Calculations with r2SCAN, performed in VASP 6.6.1 for one candidate at a time, are used to find which of 8 crystals that contain tantalum has a density of states near the Fermi level of 0.569 states/eV per atom to within 0.020 states/eV per atom. The geometries were taken from an earlier relaxation with LDA. The mean atomic mass of each candidate is already known and is listed below.

```
candidate           mean atomic mass (u)
Ta2Te (P-3m1)                        163
TaNbV2CN3 (P4mm)                      54
TaNbW2CN3 (P4mm)                      87
TaCuIr3W (R3m)                       167
Ta2Nb2SiC3 (R3m)                      76
TaCrWP3 (P3m1)                        85
TaMnAlRu (F-43m)                      91
Ba2TaFeO6 (P4/mmm)                    61
```

Since earlier results for crystals that contain tantalum show a higher density of states near the Fermi level mostly where the mean atomic mass is higher, the candidates are chosen with this in view. The search begins with TaMnAlRu, which gives 0.730 states/eV per atom. The value is above the target. A lower mean atomic mass is therefore sought, and TaNbV2CN3 (54 u) is calculated next, giving 0.570 states/eV per atom. The search among the crystals is therefore complete, with this crystal meeting the target of 0.569 states/eV per atom.